The task is to find the pressure that puts the volume per atom of K3LiO2 (Pn-3m) at 16.57 Å³, with a tolerance of 0.20 Å³. We calculate with r2SCAN, using VASP 6.6.1. The available settings are 0, 4, 8, 12 and 16 GPa. There are no runs at any other setting.

The first run is at 0 GPa and gives 19.21 Å³.

The value so far is too high. Since pressure lowers the volume per atom, the next setting to try is 8 GPa, on the side that this points to. It gives 16.50 Å³. That is within the tolerance, so the search stops here.